In this example we search among 9 crystals that contain phosphorus. The goal is an estimated Vickers hardness of 6.8 GPa, within 0.1 GPa. We run PET-OMAD-S calculations in UPET, one candidate after another.

Before we start, let us look at what is known. Earlier calculations provide the volume per atom of each candidate. The table lists them.

| candidate | volume per atom (Å³) |
|---|---|
| Al2AsP (P3m1) | 21.6 |
| AlGa3InP5 (R3m) | 21.2 |
| Ga2AsP (P3m1) | 21.4 |
| In2AsP (P3m1) | 26.8 |
| Al2PN (P3m1) | 15.0 |
| B5P3N2 (R3m) | 9.3 |
| In4Sb3P (P-43m) | 32.1 |
| Al6As2PN3 (P31m) | 15.6 |
| Ga7Sb3As3P (P1) | 24.6 |

The volume per atom is a good guide here. For crystals that contain phosphorus, earlier results show that a larger volume per atom mostly means a lower estimated Vickers hardness. We choose candidates with this in mind. Our first choice is Al2AsP. For it we obtain 5.7 GPa. The result is below what we want. We turn to AlGa3InP5, which has a smaller volume per atom of 21.2 Å³. Its calculation gives 6.0 GPa. This result is too low. So we pick a crystal with a smaller volume per atom. We choose Al6As2PN3, whose volume per atom is 15.6 Å³. It gives 5.7 GPa. This step did not help. The result for Al6As2PN3 went the wrong way. The volume per atom is only a rough guide. So we keep searching. The next candidate is Al2PN, selected for its smaller volume per atom of 15.0 Å³, since the previous value was too low. Its result is 6.8 GPa. This crystal fits. The search is over.